# Screening crystals that contain silicon for a target minimum direct gap

Here we search among crystals. There are 13 crystals that contain silicon to choose from. We want a minimum direct gap of 3.36 eV (within 0.10 eV). Each calculation uses CP2K with LDA and covers one candidate.

Before we start, here is the mean nearest-neighbour distance of each candidate, taken from earlier calculations.

```
candidate   structure  mean nearest-neighbour distance (Å)
Si13Ge             R3                                2.335
SiGe2           P-3m1                                2.370
Si3H            P-3m1                                1.912
Si11Ge          P-4m2                                2.337
SiGeO4           Cmmm                                1.792
Cu2SiS3        Cmc2_1                                2.152
Si4SnC5          P3m1                                1.883
Si7Ge            Amm2                                2.336
SiO2               C2                                1.609
SiGe5            Imm2                                2.389
In4SiSnO10       Amm2                                1.955
TiSiC2         P6_3mc                                1.912
ZrSiC2            R3m                                1.954
```

We can use a trend seen in crystals that contain silicon. Those with a larger mean nearest-neighbour distance mostly have a smaller minimum direct gap.

1. First up: SiGe5. We get a minimum direct gap of 0.85 eV.
2. Since the value is too low, a crystal with a smaller mean nearest-neighbour distance is chosen next. This is In4SiSnO10, with 1.955 Å, and it gives 1.57 eV.
3. With the result below the target, the search moved to SiO2, whose mean nearest-neighbour distance is smaller at 1.609 Å, and obtained 7.27 eV.
4. From a straight line through the last two results, we expect the target near a mean nearest-neighbour distance of 1.846 Å. Among those left, Si4SnC5 is nearest, with 1.883 Å. There we get 2.40 eV.
5. A linear estimate from the last two results points to a mean nearest-neighbour distance near 1.829 Å. The closest remaining candidate is SiGeO4, with 1.792 Å. Its result is 3.42 eV.

This crystal is the one we were looking for.